I search 12 films with (10-10) faces for a work function of 5.520 eV ± 0.090 eV, calculating one candidate after another with PBE in SIESTA 5.4.2.

The table below lists the mean nearest-neighbour distance of every candidate, taken from earlier calculations.

```
candidate        crystal structure                     film  mean nearest-neighbour distance (Å)
BaCaMg4(10-10)                   –  11 Å, Ba at the surface                                3.217
CuSn(10-10)                      –  11 Å, Sn at the surface                                2.572
AuSn(10-10)              NiAs type                   11.5 Å                                2.850
NiRu(10-10)                   R-3m                    5.3 Å                                2.499
TaN(10-10)                       –   8 Å, Ta at the surface                                2.087
InCuO2(10-10)                 R-3m                    5.7 Å                                1.895
Hf2TiCN2(10-10)              P-3m1                    8.3 Å                                2.086
CaMg2(10-10)                     –  11 Å, Ca at the surface                                3.216
ZnAl2(10-10)             CdI2 type                   14.5 Å                                2.729
LiAuSn(10-10)             P6_3/mmc                   12.3 Å                                2.833
ZrHf(10-10)                   R-3m                    5.4 Å                                2.975
Zn(10-10)                      hcp                    9.2 Å                                2.639
```

Within films with (10-10) faces, earlier results link a larger mean nearest-neighbour distance to a smaller work function in most cases. I let this steer the search.

1. Starting with Hf2TiCN2(10-10), I obtain 3.345 eV.
2. Too low. I pick InCuO2(10-10), with a smaller mean nearest-neighbour distance of 1.895 Å, and get 5.491 eV.

This crystal fits the requirement. Search complete.